### Searching among crystals of three elements for a wanted maximum zone-centre phonon frequency without LO shift

The task is to find, among 12 crystals of three elements, one whose maximum zone-centre phonon frequency without LO shift is 1177 cm⁻¹, within 8 cm⁻¹. Candidates are calculated one after another with r2SCAN in GPAW 26.7.0. The table below gives the known mean atomic mass of every candidate.

```
candidate	structure	mean atomic mass (u)
Cu4ICl3	P-43m	60.93
LuAuSn	half-Heusler	163.55
LiAg2Ge	Heusler	73.83
Ni2SiGe	Heusler	54.53
CuAgPt2	P4/mmm	140.39
LiAlAg2	P4/mmm	62.42
Rb2CaH4	I4/mmm	30.72
Sc3GeSn	Pm-3m	65.24
HfNiSi	half-Heusler	88.42
Al2CoPt	Heusler	76.99
Al3InAs4	P-43m	61.93
KInSe2	P-4m2	77.97
```

The choice is guided by earlier results for crystals of three elements, where a higher mean atomic mass mostly went along with a lower maximum zone-centre phonon frequency without LO shift.

We start with HfNiSi. Its maximum zone-centre phonon frequency without LO shift comes out as 308 cm⁻¹. That's too low, so next is a crystal with a lower mean atomic mass: Rb2CaH4, at 30.72 u. It gives 1172 cm⁻¹. The value is within the tolerance, so the search ends with this crystal after two runs.